This entry searches 12 crystals that contain platinum for a volume per atom of 16.55 Å³. A deviation of 0.40 Å³ is accepted. Each candidate is calculated in turn with PBE in CP2K.

The following table lists each candidate with its mean atomic mass.

```
candidate     structure  mean atomic mass (u)
Pt2SnBi           P-6m2                 179.5
Pd3PtSi4           Amm2                  78.3
Zr4PdPt3Si4          Pm                  97.4
Co3PtSi4             Pm                  60.5
Al4Ni3Pt             R3                  59.9
Al2CuPt2           P3m1                 101.5
Pt2SiGe          Pmc2_1                 122.7
ZrPt3Si2Ge2          Pm                 109.7
Cs3KPt2C4          P3m1                  87.6
NiPd2PtGe2        P-4m2                 102.0
Cu3Pt        Cu3Au type                  96.4
In4Ni3Pt             R3                 103.8
```

Earlier results for crystals that contain platinum show a trend. Those with a higher mean atomic mass mostly have a larger volume per atom. This guides the choice of candidate.

1. The calculation for Pt2SnBi comes first. Its volume per atom is 22.54 Å³.
2. The target is lower. Hence Pt2SiGe is tried, whose mean atomic mass is lower at 122.7 u. Its value is 16.19 Å³.

This is the crystal sought. The search stops after two runs.